## Matching a set change in volume per atom within a group of point defects in crystals that contain arsenic

Which of 11 point defects in crystals that contain arsenic has a change in volume per atom of -0.77 %, within 0.10 %? The change in volume per atom is calculated for one candidate at a time, with SevenNet-l3i5 in SevenNet. The table lists the candidates with their distance to the site's neighbours. The values come from earlier calculations.

```
candidate	crystal structure	defect	mean distance to neighbours (Å)
TaNb3As2P2	Pmm2	25% Si	2.61
In5AsP4	R3m	8.33% Sn	2.77
Al4AsP3	R3m	Ga-doped, cell of 32 atoms	2.41
Cu2As	P4/nmm	25% P	2.56
AlBAs2	P-4m2	16.7% Si	2.38
AlGa2As2P	Imm2	10% Pb, −1% biaxial strain in the (010) plane	2.67
Fe2As	P4/nmm	Cu-doped, cell of 24 atoms	2.56
Ge3As4	P31c	S-doped, cell of 28 atoms	2.46
Ga3AlAs4	Pm-3m	Cd-doped, cell of 32 atoms	2.84
Ga3In3As2P4	P3m1	Sb-doped, cell of 36 atoms	2.76
Al7As3P4	R3m	25% Sn	2.67
```

The search was guided by earlier results for point defects in crystals that contain arsenic. In these, the change in volume per atom is mostly larger where the distance to the site's neighbours is larger.

First, Al7As3P4 with 25% Sn is tried. It gives a change in volume per atom of 5.21 %. This is too high. A crystal with a smaller distance to the site's neighbours is next. This is Ga-doped Al4AsP3, with a distance to the site's neighbours of 2.41 Å. It gives -0.01 %. The value is too high. The search moves to a smaller distance to the site's neighbours. AlBAs2 with 16.7% Si, with 2.38 Å, gives -0.82 %. This is the crystal that was looked for. No further crystals were checked.